**Search among crystals that contain strontium for a given formation energy**

This entry seeks a crystal with a formation energy of -0.798 eV/atom, within 0.100 eV/atom, among 11 crystals that contain strontium. Each candidate is calculated in turn with PBEsol, using VASP 6.6.1. The known mean atomic masses of the candidates are as follows.

\begin{tabular}{lrr}
\hline
candidate & structure & mean atomic mass (u) \\
\hline
SrRuO3 & P6\_3/mmc & 47.34 \\
Sr2SeSO6 & Pm & 38.23 \\
BaSrBiSb5 & P4/mmm & 130.34 \\
SrCaZrMoO6 & Pmmm & 41.09 \\
SrMg2As2 & P-3m1 & 57.21 \\
SrZrTiPbO6 & P4mm & 52.99 \\
Sr2Hg & I4/mmm & 125.28 \\
BaSrTi2O6 & P4mm & 41.67 \\
SrAg2S2 & P-3m1 & 73.50 \\
BaSrIr2O6 & P4/mmm & 70.54 \\
BaSrCd4Si4 & Cm & 78.69 \\
\hline
\end{tabular}

For crystals that contain strontium, earlier calculations indicate that the formation energy is mostly higher where the mean atomic mass is higher. The selection of candidates follows this trend. The first calculation, for Sr2SeSO6, yields -2.147 eV/atom. The value lies below the target, so BaSrCd4Si4, whose mean atomic mass of 78.69 u is higher, is calculated next, giving -0.199 eV/atom. The straight line through the two most recent results meets the target at a mean atomic mass of about 66.25 u. Nearest of the rest is BaSrIr2O6, at 70.54 u, with a result of -1.582 eV/atom. A straight line through the last two results puts the target at a mean atomic mass of about 75.16 u. Of the candidates left, SrAg2S2 comes nearest (73.50 u), and it gives -0.915 eV/atom. Outcome: no match found. The results gathered, taken together with the rule that steered the search, place the mean atomic mass of the wanted crystal between 73.50 u and 78.69 u. No remaining candidate has a mean atomic mass in that interval. Closest result: SrAg2S2, with -0.915 eV/atom.